At which biaxial strain in the (001) plane does the volume per atom of SiGeO4 (C2) reach 14.538 Å³, within 0.040 Å³? We answer this with LDA calculations in VASP 6.6.1. Runs can be performed at -1.6, -0.8, 0, +0.8 and +1.6 %, but not at any intermediate setting.

Our first run is at 0 % and gives 14.936 Å³. The value we have is too high, and stretching a crystal usually gives it more volume. This places the next run at −0.8 %, which returns 14.737 Å³. Drawing a straight line through the latest two points puts the target near −1.60 %. At −1.6 %, the closest setting, the result is 14.531 Å³. This is within the tolerance, so the search ends here after three runs.

The table below lists all runs described above, in the order in which they were made.

| strain (%) | volume per atom (Å³) |
|---|---|
| 0 | 14.936 |
| −0.8 | 14.737 |
| −1.6 | 14.531 |